**Setting the volume per atom of Ta3S2 (Aem2) through the biaxial strain in the (100) plane**

The aim here is to find the biaxial strain in the (100) plane that gives Ta3S2 (Aem2) a volume per atom of 18.03 Å³ within 0.08 Å³. All calculations were done with PBE in the unnamed code. Only -3, -1.5, 0, +1.5 and +3 % can be used as settings.

At +1.5 %, the first calculation yields 18.90 Å³. The value so far is too high. Since stretching a crystal usually gives it more volume, I moved to 0 %, which gave 18.48 Å³. A linear estimate from the last two points gives about -1.6 %, so I chose the nearest available setting, -1.5 %. This yields 18.07 Å³. That is close enough to the target of 18.03 Å³, and no further runs were needed.